At which pressure does Cs2PbCl6 (Fm-3m) have a band gap of 2.248 eV, within 0.030 eV? To be answered by HSE06 calculations in VASP 6.6.1. Geometry from a prior relaxation with PBE. Runs are available only at 0, 1.5, 3 and 6 GPa.

Start at 0 GPa. Result: 2.475 eV. Result of the first run is above the target. That run already sat at the limit of the range, so the search can only move one way. 3 GPa gives 2.120 eV.

Estimate by straight line: 1.9 GPa. Next run at 1.5 GPa: 2.260 eV. This is within the tolerance around the target of 2.248 eV, so the search ends here after three runs.

For reference, the runs in the order performed:

| pressure (GPa) | band gap (eV) |
|---|---|
| 0 | 2.475 |
| 3 | 2.120 |
| 1.5 | 2.260 |